Of 8 crystals of space group R3m, one is sought whose elastic constant C44 comes to 37 GPa, within 3 GPa. Each candidate is calculated in turn with PBEsol in VASP. Earlier calculations give the volume per atom of each candidate:

| candidate | volume per atom (Å³) |
|---|---|
| Y2ScInN4 | 13.1 |
| Mg2Zn3SeS4 | 21.2 |
| AlBSbN | 14.4 |
| ScAl2InN4 | 10.1 |
| Li3SbTe3S | 33.0 |
| RbClO3 | 17.3 |
| AlIn3Sb2P2 | 28.5 |
| MgTe | 33.4 |

The search is guided by a trend seen in earlier results for crystals of space group R3m: where the volume per atom is larger, the elastic constant C44 is mostly lower.

The first candidate is Mg2Zn3SeS4, with an elastic constant C44 of 20 GPa.

To raise the result, a crystal with a smaller volume per atom is taken: RbClO3 (17.3 Å³). Its result is 11 GPa.

Against the rule of thumb, RbClO3 moved the result away from the target. The volume per atom alone does not decide the outcome. To raise the result, a crystal with a smaller volume per atom is taken: ScAl2InN4 (10.1 Å³). Its result is 125 GPa.

By a linear estimate, the target lies at a volume per atom of about 15.7 Å³. The next candidate is AlBSbN, nearest at 14.4 Å³, with a result of 36 GPa.

The result lies within the tolerance, so this crystal is the one sought. The search took four runs.